### Setting the change in volume per atom of HC5SIO (P2_1/c) by varying the pressure

The aim is a change in volume per atom of -15.083 % for HC5SIO (P2_1/c), within 0.600 %. The pressure required is searched for with r2SCAN+D4 in the unnamed plane-wave code. No settings other than 1.5, 3, 4.5 and 6 GPa were considered in the runs.

At 1.5 GPa, the first run yields -9.638 %. Since the value at the extreme setting was already too high, the search is limited to the settings on one side. 3 GPa is tried next and gives -14.855 %. The target is thus met within the tolerance after two runs.